### Search among films that contain tungsten for a target surface energy

Among 9 films that contain tungsten, a crystal with a surface energy of 2.319 J/m², to within 0.050 J/m², was sought. Candidates were calculated one after another with MACE-MPA-0, using MACE 0.3.16. Values of the mean nearest-neighbour distance for each candidate were available from earlier calculations and are listed in the following table.

| candidate | crystal structure | film | mean nearest-neighbour distance (Å) |
|---|---|---|---|
| TaW2CN2(010) | Amm2 | 8.8 Å | 2.118 |
| NbWSi4(100) | C2/m | 16.1 Å | 2.603 |
| TiWN2(11-20) | P-6m2 | 7.1 Å | 2.043 |
| W3Mo4(110) | C2/m | 4.3 Å | 2.576 |
| WMoC(010) | Pna2_1 | 6.1 Å | 2.082 |
| CuWO4(001) | P2/c | 7.5 Å | 1.849 |
| W2Mo3(110) | C2/m | 12.6 Å | 2.675 |
| WP(100) | Pnma | 11.4 Å | 2.472 |
| W5Mo(010) | Cmmm | 20.2 Å | 2.731 |

Earlier work on films that contain tungsten had shown a general tendency for a larger mean nearest-neighbour distance to accompany a higher surface energy, and the search followed this tendency.

The search began with W5Mo(010), which gave a surface energy of 3.215 J/m². As the value exceeded the target, the next candidate was WP(100), whose mean nearest-neighbour distance was smaller at 2.472 Å. The result was 2.316 J/m². This crystal matched the target of 2.319 J/m², and the search ended after two runs.